This page records a search among 8 crystals that contain nitrogen for a band gap of 2.7 eV (tolerance 0.1 eV). Calculations were done one by one with PBE in CP2K 2026.2. The table below lists the mean atomic mass of each candidate, which was already known.

| candidate | mean atomic mass (u) |
|---|---|
| ZrHfTaN3 (P3m1) | 82.11 |
| TiMoCN (P3m1) | 42.46 |
| Al7BN8 (Pm) | 19.48 |
| Al2GaBN4 (Pmm2) | 23.82 |
| ZrWN2 (P-3m1) | 75.77 |
| Al5GaP5N (Cm) | 31.13 |
| ScAlInN3 (C2/m) | 38.13 |
| Sc3AlInN5 (C2/m) | 34.67 |

Among crystals that contain nitrogen, a higher mean atomic mass has mostly gone with a smaller band gap in earlier results, so I let that guide which candidate to try.

The search starts at ZrWN2, whose band gap is 0.0 eV. Too low. I moved to Sc3AlInN5, whose mean atomic mass is lower at 34.67 u, and got 1.1 eV. To bring the value up I chose Al2GaBN4, with a lower mean atomic mass (23.82 u). It gives 2.7 eV. This crystal is the match, and the search is finished after three runs.